Aim: find the biaxial strain in the (10-10) plane at which ZnO (wurtzite) has a minimum direct gap of 2.603 eV, within 0.010 eV, using DD-r2SCANH in VASP 6.6.1. Before these calculations, the crystal structures had been relaxed with r2SCAN. Runs are possible only at -0.8, 0, +0.8 and +1.6 %.

At 0 %, the first run gives 2.768 eV. That is too high, and one run does not show which way to go, so a second run follows at +0.8 %: 2.687 eV. A straight line through the two latest runs hits the target at about +1.63 %. At +1.6 %, the nearest available setting, the result is 2.605 eV. This is within tolerance of the target, so the search ends.